Among 11 bismuth-doped crystals, we seek one with a change in volume per atom of 3.223 % to within 0.100 %, calculating the change in volume per atom with SevenNet-l3i5+D3(BJ) in SevenNet 0.13.0 for one candidate at a time.

The distance to the site's neighbours of each candidate, known from earlier calculations, is listed below.

```
candidate   crystal structure                                                                defect  mean distance to neighbours (Å)
GeSnO4                P-42_1m                                            Bi-doped, cell of 24 atoms                             2.18
GeSnSe3S                 P3m1  Bi-doped, −1.6% biaxial strain in the (0001) plane, cell of 24 atoms                             2.73
Mo4Te3Se5                P3m1                                            Bi-doped, cell of 36 atoms                             2.82
Sn2Sb2Te5                  Cm                                            Bi-doped, cell of 36 atoms                             3.20
Mo2Te3Se                 P3m1                                            Bi-doped, cell of 24 atoms                             2.76
Cu2HgSiSe4                I-4                                            Bi-doped, cell of 32 atoms                             2.74
WMoTe2S2                 P3m1                                            Bi-doped, cell of 24 atoms                             2.97
SnPbI4                   R-3m                                            Bi-doped, cell of 24 atoms                             3.13
Sb2TeSe2                  R3m    Bi-doped, +3% biaxial strain in the (0001) plane, cell of 35 atoms                             3.00
SrTiO3                 I4/mcm                                            Bi-doped, cell of 40 atoms                             2.16
In2TeSe                   R3m                                            Bi-doped, cell of 28 atoms                             2.92
```

The choice of candidates is guided by the observation, from earlier results for bismuth-doped crystals, that a larger distance to the site's neighbours tends to coincide with a smaller change in volume per atom. The first candidate, Bi-doped In2TeSe, gives a change in volume per atom of 1.145 %. Since the result lies below the target, the next candidate should have a smaller distance to the site's neighbours. The choice is Bi-doped GeSnSe3S (2.73 Å), giving -0.424 %. The result for Bi-doped GeSnSe3S moved away from the target, contrary to the rule of thumb, indicating that the distance to the site's neighbours alone does not determine the outcome. The search therefore continues. Since the result lies below the target, the next candidate should have a smaller distance to the site's neighbours. The choice is Bi-doped SrTiO3 (2.16 Å), giving 3.662 %. A linear estimate based on the two latest results gives a distance to the site's neighbours of about 2.22 Å. The closest remaining crystal, Bi-doped GeSnO4 (2.18 Å), yields 3.177 %. The target is reproduced within the tolerance, and this crystal is accordingly selected.